The question is at which strain along a shortest lattice vector under uniaxial stress the electron affinity of WMo3S8 (single layer) reaches 4.522 eV, within 0.010 eV. Calculations with PBE in PySCF answer it. Before these calculations, all structures were relaxed with r2SCAN. Only the settings 0, +1.5, +3 and +4.5 % are available for runs.

Starting at +3 % gives a value of 4.432 eV. The value is too low. One run gives no direction. The second run, at +4.5 %, yields 4.515 eV. This is close enough to the target. No further runs are needed.